Calculations with PBEsol in VASP are run on one candidate at a time to find which of 12 crystals of space group Pmc2_1 has an electronic permittivity of 6.644, within 0.200.

Earlier calculations supply the minimum direct gap for the candidates, tabulated here.

\begin{tabular}{lr}
\hline
candidate & minimum direct gap (eV) \\
\hline
LiHSe & 2.5 \\
SrCaH4 & 3.6 \\
ScInN2 & 2.2 \\
ZnBeTe2 & 1.9 \\
KHS & 3.0 \\
LiHS & 3.3 \\
Al2AsP & 1.7 \\
HfTiO4 & 3.1 \\
MgCdTe2 & 1.5 \\
NaHS & 3.0 \\
AlCdNO & 1.5 \\
ZnBeS2 & 3.2 \\
\hline
\end{tabular}

Earlier results for crystals of space group Pmc2_1 show that those with a larger minimum direct gap mostly have a lower electronic permittivity, which guides the choice.

Starting with NaHS, the calculated electronic permittivity is 2.671. The result falls short, so a smaller minimum direct gap is tried: MgCdTe2, at 1.5 eV, gives 6.888. The straight line through the two latest results meets the target at a minimum direct gap near 1.6 eV. The next candidate, Al2AsP (1.7 eV), returns 8.982. Against the rule of thumb, Al2AsP lands further from the target. The minimum direct gap alone does not decide the outcome, and the search goes on. As the value is above the target, LiHSe is chosen next for its larger minimum direct gap of 2.5 eV. It yields 3.659. Drawing a straight line through the last two points gives a minimum direct gap of roughly 2.1 eV. Nearest among the rest is ScInN2 (2.2 eV), yielding 6.687. This crystal is the one sought, and the search ends.